Which of these 9 crystals of space group P2_1/m that contain germanium has a density of states near the Fermi level of 0.160 states/eV per atom, within 0.010 states/eV per atom? Each candidate is calculated in turn, with PBE in CP2K. The mean atomic mass of each candidate is already known:

| candidate | mean atomic mass (u) |
|---|---|
| NiPdSiGe | 66.5 |
| NiPtSiGe | 88.6 |
| CoNiSiGe | 54.6 |
| Ru2SiGe | 75.7 |
| PtIrSiGe | 122.0 |
| Co2SiGe | 54.6 |
| PdPtSiGe | 100.6 |
| Ge3C | 57.5 |
| Pt2SiGe | 122.7 |

For crystals of space group P2_1/m that contain germanium, a higher mean atomic mass mostly goes with a lower density of states near the Fermi level. We use this to pick the next candidate.

For NiPdSiGe, the first candidate, the calculation gives 0.365 states/eV per atom.

The last result is too high. So a crystal with a higher mean atomic mass is next: PdPtSiGe, with 100.6 u. It gives 0.285 states/eV per atom.

The result is above the target. So the next pick is PtIrSiGe, with a higher mean atomic mass of 122.0 u. It gives 0.157 states/eV per atom.

The result is within the tolerance. The search ends with this crystal.